PtRuRe2Si2 (Pmn2_1) and its volume per atom: a scan of biaxial strain in the (010) plane

Runs with PBEsol in VASP are used to determine the biaxial strain in the (010) plane at which PtRuRe2Si2 (Pmn2_1) has a volume per atom of 13.70 Å³, within 0.01 Å³. The settings open to calculation are limited to -0.8, 0, +0.8 and +1.6 %.

A first run at 0 % yields 13.63 Å³.

At this stage the result is too low. It is known that stretching a crystal usually gives it more volume, so the search moved to +1.6 %, which gave 13.76 Å³.

A linear estimate from the last two runs puts the target at roughly +0.86 %. The closest setting available is +0.8 %, and it gives 13.70 Å³.

The target is met at +0.8 %, where the value is 13.70 Å³. The search took three runs.